Calculations with r2SCAN, performed with the unnamed plane-wave code, are used to establish at which pressure the minimum direct gap of Ga2O3 (corundum) comes to 4.09 eV within 0.04 eV. The settings open to calculation are restricted to -2, -1, 0, 3, 7, 15, 30, 50, 75 and 100 GPa.

A value of 3.97 eV results from the first run, at 3 GPa. Because the value is too low and the direction of the required change is not yet known, a second calculation is performed at 7 GPa. The result is 4.16 eV. No setting meets the tolerance. The settings 3 GPa and 7 GPa are neighbours, and their results enclose the target of 4.09 eV without either coming close enough. Of the two, 7 GPa comes closest, giving 4.16 eV. Interpolating linearly between them, the target would be reached at about 5.5 GPa.